We looked for the pressure that brings the density of TiTa2Nb2Ru5 (P4/mmm) to 11.52 g/cm³, with a tolerance of 0.02 g/cm³, using SevenNet-0 in SevenNet 0.13.0. The runs were limited to 0, 2.5, 5 and 7.5 GPa, so no other settings were available to us.

We started at 2.5 GPa and got 11.65 g/cm³.

Since pressure raises the density and our value was too high, it made sense to try 0 GPa next. That run gave 11.52 g/cm³. This meets the target of 11.52 g/cm³ within the tolerance, which ends the search.